This section describes how I searched 9 bismuth-doped crystals for a substitution energy of 7.4 eV (within 0.1 eV), computing the substitution energy for each candidate in turn with PBE in Quantum ESPRESSO. Each candidate's change in volume per atom was already available from earlier calculations. I list them here.

```
candidate   crystal structure                      defect  change in volume (%)
SrSnO3       cubic perovskite  Bi-doped, cell of 40 atoms                   2.8
Cd6SeS5                  P3m1  Bi-doped, cell of 36 atoms                   2.3
ZrMnO3                    R3c  Bi-doped, cell of 40 atoms                   2.5
InCo3SnS2                R-3m  Bi-doped, cell of 28 atoms                   0.9
ZrTi2Pb3O9               P4mm  Bi-doped, cell of 30 atoms                  -2.2
Ag4SeS                   Amm2  Bi-doped, cell of 24 atoms                   2.1
ZrHfTiN3                 P3m1  Bi-doped, cell of 24 atoms                   3.5
Si8GeSn                   R3m  Bi-doped, cell of 40 atoms                   0.3
La3Sn              Cu3Au type  Bi-doped, cell of 32 atoms                   0.3
```

In earlier results for bismuth-doped crystals, the ones whose change in volume per atom is larger mostly have a substitution energy that is higher. This trend, which I apply only within bismuth-doped crystals, guided the choice.

The first candidate is Bi-doped ZrMnO3, whose substitution energy comes out as 3.4 eV.

To raise the result, I turned to Bi-doped ZrHfTiN3, which has a larger change in volume per atom of 3.5 %. Its result is 7.4 eV.

That is within the tolerance of the target, and I stopped the search at this crystal.